**The biaxial strain in the (001) plane that gives AlRu (CsCl type) a chosen volume per atom**

The task is to find a biaxial strain in the (001) plane for AlRu (CsCl type). At that biaxial strain in the (001) plane, the volume per atom should be 13.39 Å³, within 0.04 Å³. Calculations with MACE-MPA-0 in MACE answer this. The settings at which a calculation may be performed are restricted to -2.4, -1.2, 0, +1.2 and +2.4 %.

At +1.2 %, the first run yields 13.86 Å³.

So far the result was too high. It is known that stretching a crystal usually gives it more volume. That pointed to -1.2 % as the next setting. The run gave 13.41 Å³.

This is within the tolerance. The search ends here.